## Screening of crystals of three elements by minimum direct gap

The question addressed was which of 12 crystals of three elements would have a minimum direct gap of 1.56 eV with a tolerance of 0.10 eV. Calculations with PBE in GPAW were performed on one candidate at a time. Structural relaxation had been carried out separately, with PBEsol, prior to these calculations. The mean atomic mass of each candidate was already known and is listed in the following table.

```
candidate         mean atomic mass (u)
Bi2SeO2 (I4/mmm)                105.79
YTaO4 (C2/c)                     55.64
TiZnI6 (R-3)                    109.33
MgZnO2 (C2)                      30.42
Sc2InN3 (Cmcm)                   41.13
LuYO3 (P6_3/mmc)                 62.37
Bi2SO2 (I4/mmm)                  96.40
SnSeO4 (Pnma)                    43.61
Al2AsP (Cm)                      39.96
CdZnS2 (P-6m2)                   60.48
Si4PbC5 (I-4)                    37.96
Al3GaO6 (Cm)                     24.67
```

For crystals of three elements, previous results indicated that the mean atomic mass and the minimum direct gap mostly moved in opposite directions, those with a higher mean atomic mass having a smaller minimum direct gap. This informed the selection.

For TiZnI6, the first candidate, the calculated minimum direct gap was 0.55 eV. Being too low, the result led to the choice of Bi2SO2, a crystal with a lower mean atomic mass of 96.40 u, which yielded 1.60 eV. The crystal was therefore the one sought, and the search concluded.